To identify, among 8 crystals of space group P3m1 that contain nitrogen, a crystal with a lattice parameter a of 2.6464 Å to within 0.0400 Å, rev-vdW-DF2 calculations in VASP 6.6.1 are carried out for one candidate after another. The table below gives the mean atomic mass of each candidate, which is known in advance.

| candidate | mean atomic mass (u) |
|---|---|
| As4IN | 73.4 |
| Bi4IN | 162.8 |
| Sb4IN | 104.7 |
| GaBN2 | 27.1 |
| AuBiNF | 109.7 |
| P4IN | 44.1 |
| AlAsPN | 36.7 |
| GaB5SbN5 | 26.3 |

Among crystals of space group P3m1 that contain nitrogen, a higher mean atomic mass has generally gone together with a larger lattice parameter a in earlier results. The search makes use of this. We begin with As4IN, which gives 3.5185 Å. As the result exceeds the target, the next candidate should have a lower mean atomic mass. GaB5SbN5, with 26.3 u, yields 2.6662 Å. As the value lies within the tolerance of the target, this crystal is the one sought, found after two runs.